Using PBE as run in GPAW, calculations are performed for AlAs (zinc blende) at several values of the strain along [111] under uniaxial stress until its volume per atom lies within 0.020 Å³ of 23.813 Å³. For this question, the available settings are -1.5, -0.75, 0, +0.75 and +1.5 %. Runs at any setting in between cannot be made.

At 0 %, the first run gives a value of 23.589 Å³. So far the value is too low. Since stretching a crystal usually gives it more volume, the next setting should lie on the side that corrects this, and +1.5 % was chosen. It gave 23.806 Å³. This is close enough to the target to end the search, which took two runs in total.